Calculations with PBE+D3 in CP2K 2026.2 are used to find at which biaxial strain in the (001) plane the density of Al4Sb3P (Pmm2) equals 3.782 g/cm³, within 0.006 g/cm³. Calculations are available only at -1, 0, +1 and +2 %.

Starting at 0 %, the result is 3.854 g/cm³.

So far the value is too high. It is known that stretching a crystal usually lowers its density, and this points to +2 % as the next setting. The calculation there gives 3.779 g/cm³.

The target is reached within the tolerance, and the search finishes here.